The density of Zr2CN (P4/mmm) as a function of strain along [001] under uniaxial stress

At which strain along [001] under uniaxial stress does the density of Zr2CN (P4/mmm) come to 6.99 g/cm³, to within 0.01 g/cm³? This question is addressed through PBEsol calculations carried out in the unnamed plane-wave code. Runs are possible at -3, -1.5, 0, +1.5 and +3 % and at no other settings.

The initial run was made at 0 % and produced 7.06 g/cm³. It is established that stretching a crystal usually lowers its density. Given that the value so far is too high, the next setting to examine is +1.5 %, and its result is 6.99 g/cm³. The search is therefore complete, having required two runs in total.